In this example we had 10 crystals of space group P4/mmm that contain ruthenium and wanted to find one with a density of 9.92 g/cm³, within 0.20 g/cm³. We calculated the density with SevenNet-l3i5 in SevenNet, one candidate at a time. Before starting, we collected the known mean atomic mass of each candidate in a table.

```
candidate	mean atomic mass (u)
La3Al2RuO9	47.7
Ce2AlRuO6	50.4
BaRu2SnO6	55.4
Ba2ZrRuO6	56.3
CoRu2Sn	94.9
Sr2NbRuO6	46.5
IrRu	146.6
KScRu2O6	38.2
Co2NiRu3	80.0
SrCaRu2O6	42.6
```

Our choice was guided by earlier results for crystals of space group P4/mmm that contain ruthenium. In those, a higher mean atomic mass had mostly come with a higher density.

1. As the first candidate we took KScRu2O6. The result was 5.35 g/cm³.
2. Since the value was too low, the next candidate needed a higher mean atomic mass. We took Co2NiRu3 (80.0 u), which gave 11.00 g/cm³.
3. We were above the target. Following the rule of thumb, we tried Ba2ZrRuO6, whose mean atomic mass of 56.3 u is lower. The result was 6.50 g/cm³.

After three runs, the search ended without finding the crystal. The results, together with the rule we followed, put its mean atomic mass between 56.3 u and 80.0 u. None of the remaining candidates lay in that window. The nearest value we obtained was 11.00 g/cm³, for Co2NiRu3.